The question for this entry: which of 11 crystals of four elements has a formation energy of -0.5530 eV/atom, within 0.1000 eV/atom? We calculate the formation energy with PBEsol in VASP, one candidate at a time. Earlier calculations give the mean nearest-neighbour distance for each candidate, as listed below.

```
candidate    structure  mean nearest-neighbour distance (Å)
TaCd2SbAs4        Pmm2                                 2.55
Al8Ni6CuAg        Cmmm                                 2.50
TiNbV2O8          Cmmm                                 1.94
Mg3CdTe3Se        Pmm2                                 2.69
CrCdTeS           P3m1                                 2.63
K5NaSb2O8           P2                                 2.21
Mg3Zn2CdTe6       P31m                                 2.70
LuScTa2O8           P2                                 1.96
SmGa2FeNi        I-4m2                                 2.52
TiNiGePb        Pmn2_1                                 2.57
Lu2MgTiO6       P4/mmm                                 2.01
```

A useful guide for crystals of four elements: in earlier results, a larger mean nearest-neighbour distance mostly came with a higher formation energy. We choose candidates with this in mind. We start with K5NaSb2O8, which gives -1.6398 eV/atom. To bring the value up we choose a larger mean nearest-neighbour distance: Al8Ni6CuAg has 2.50 Å and gives -0.5404 eV/atom. That meets the target of -0.5530 eV/atom within the tolerance, and the search stops here.